Among 14 crystals that contain lithium, I'm looking for one whose volume per atom comes to 17.067 Å³, within 0.500 Å³. Method: MACE-MPA-0 in MACE 0.3.16, one candidate per run. For reference, the mean atomic mass of each candidate, known beforehand:

\begin{tabular}{lrr}
\hline
candidate & structure & mean atomic mass (u) \\
\hline
Li6BiSb & Pmmn & 46.55 \\
Li2AlPd & F-43m & 36.82 \\
Li2GaPt & F-43m & 69.67 \\
LiFeF4 & I4\_1/amd & 23.13 \\
Li2TiWO6 & P4/m & 34.16 \\
Li2TiGeO5 & P4/nmm & 23.82 \\
LiSnP & P4/nmm & 52.21 \\
Li2AgBr3 & C2/m & 60.24 \\
Li3AlGa2Se3S3 & Cm & 43.36 \\
LiAgO2 & R-3m & 36.70 \\
Ba2NaLiPd2H6 & P-3m1 & 43.62 \\
LiCuH2 & R-3m & 18.13 \\
Li3Zn2 & R-3m & 30.32 \\
LiZnGe & P6\_3mc & 48.32 \\
\hline
\end{tabular}

Past results on crystals that contain lithium point one way. A higher mean atomic mass usually comes with a larger volume per atom, and that helps decide what to try. First candidate: Ba2NaLiPd2H6. Its volume per atom comes out at 15.507 Å³. That's too low, so next is a crystal with a higher mean atomic mass: LiZnGe, at 48.32 u. It gives 16.719 Å³. This crystal fits the target of 17.067 Å³. The search ends here.